At which biaxial strain in the (010) plane does the mean nearest-neighbour distance of Ni4Si3Ge (Pm) equal 2.3065 Å, within 0.0005 Å? SevenNet-l3i5 calculations in SevenNet 0.13.0 are used to answer this. Runs are available at -1.2, 0, +1.2 and +2.4 % and at no intermediate or further settings.

A first run at 0 % results in 2.3032 Å. The result so far is too low. Since stretching a crystal usually moves its atoms apart, the next run used +2.4 %, which gave 2.3112 Å. A linear estimate from the last two results gives about +1.0 %. The closest setting that can be used is +1.2 %, and it gives 2.3067 Å. At +1.2 %, the result of 2.3067 Å meets the target of 2.3065 Å. In total three runs were needed.